**Identifying a candidate with the required minimum direct gap among crystals of four elements**

This section searches 9 crystals of four elements for one with a minimum direct gap of 1.9 eV within 0.1 eV. Each candidate's minimum direct gap is calculated in turn with optB86b-vdW, using VASP. Prior to these calculations, all structures had been relaxed using HSE06. For each candidate, the mean atomic mass is available in advance, as follows.

```
candidate	mean atomic mass (u)
ZnInAsTe (R3m)	95.7
Cd2Ge2AsP3 (C2)	67.2
CaInAgSe3 (Cm)	83.3
Sr2ZnAsP (Cmc2_1)	69.3
Mg2CdSeS2 (Cmc2_1)	50.7
Y3Sc2GaN6 (C2/m)	42.5
Y3Sc2InN6 (C2/m)	46.3
AlCu2BS4 (I-4)	36.6
MgInAgSe3 (Cm)	80.7
```

Earlier results for crystals of four elements show that those with a higher mean atomic mass mostly have a smaller minimum direct gap, and this guides the choice of candidates.

Starting with MgInAgSe3 gives a minimum direct gap of 0.2 eV.

This is too low, so a crystal with a lower mean atomic mass comes next: AlCu2BS4, whose mean atomic mass is 36.6 u. It gives 1.9 eV.

This meets the target of 1.9 eV to within tolerance, and the search among the crystals ends.